For Ga5InN6 (Cm), the aim is a lattice parameter b of 3.1936 Å, within 0.0030 Å, by adjusting the share of Ga replaced by Al. Each run is calculated with PBEsol in VASP 6.6.1. Runs could be performed at 0, 20, 60, 80 and 100 % and at no other settings.

The search starts at 20 %, which gives 3.2205 Å.
Since the value is too high and one run leaves the direction open, the next run is at 80 %, giving 3.1801 Å.
A linear estimate from the last two runs puts the target near 60 %. The closest setting available is 60 %, which gives 3.1928 Å.
This is close enough to the target, and three runs suffice.

The following table gives all runs in the order of their execution.

| share replaced (%) | b (Å) |
|---|---|
| 20 | 3.2205 |
| 80 | 3.1801 |
| 60 | 3.1928 |